A search over pressure for a target mean nearest-neighbour distance of ScBP2 (P-3m1)

At which pressure does ScBP2 (P-3m1) have a mean nearest-neighbour distance of 2.2357 Å, within 0.0020 Å? We answer this question with PBEsol calculations in GPAW 26.7.0. The calculations are possible at 0, 2.5, 5 and 7.5 GPa and at no other setting.

The first run, at 5 GPa, gives 2.2066 Å. So far the result is too low. We know that pressure usually brings the atoms closer together. This points to 2.5 GPa, which yields 2.2201 Å. A linear estimate from the last two points puts the target at about -0.4 GPa. The closest setting available is 0 GPa, and it yields 2.2352 Å. The search stops here, with three runs in total, because this value matches 2.2357 Å closely enough.

Here are all the runs described above, listed from first to last:

\begin{tabular}{lr}
\hline
pressure (GPa) & mean nearest-neighbour distance (Å) \\
\hline
5 & 2.2066 \\
2.5 & 2.2201 \\
0 & 2.2352 \\
\hline
\end{tabular}